**A search over biaxial strain in the (0001) plane for the wanted density of MgPbSeS (P-6m2)**

The goal is a density of 6.226 g/cm³ for MgPbSeS (P-6m2), within 0.010 g/cm³. We look for the biaxial strain in the (0001) plane that gives it. The runs use LDA in CP2K. There are runs at -0.8, 0, +0.8 and +1.6 %. Those are the only settings we can use.

The first run is at -0.8 %. It gives 6.407 g/cm³. The value came out too high. What we know is that stretching a crystal usually lowers its density. So +0.8 % is the sensible next step. It gives 6.263 g/cm³. The trend is right. We just need more of it, so we run at +1.6 %. That gives 6.193 g/cm³. So no available setting meets the target of 6.226 g/cm³. The neighbours +0.8 % and +1.6 % bracket it. Both results miss the tolerance. The nearer one is +1.6 %, giving 6.193 g/cm³. A linear estimate puts the target at about +1.22 %.

Below is the full list of runs. Each row is one run, in the order it was made.

| strain (%) | density (g/cm³) |
|---|---|
| -0.8 | 6.407 |
| 0.8 | 6.263 |
| 1.6 | 6.193 |